Let us find the thickness of a film with (010) faces at which Al3BP4 (Cm) reaches a mean nearest-neighbour distance of 2.0976 Å, to within 0.0030 Å. We try settings one at a time, calculating each with MACE at the MACE-MPA-0 level. The available settings are limited to 3.7, 5.6, 7.4 and 9.3 Å.

We start at 9.3 Å. The result is 2.1645 Å. We began at one end of the range and got a value above the target. The search can only continue in one direction now. Trying 7.4 Å gives 2.1602 Å. Since the last change went the right way but not far enough, the next setting is 3.7 Å. It gives 2.0979 Å. This is within the tolerance, so the search ends here.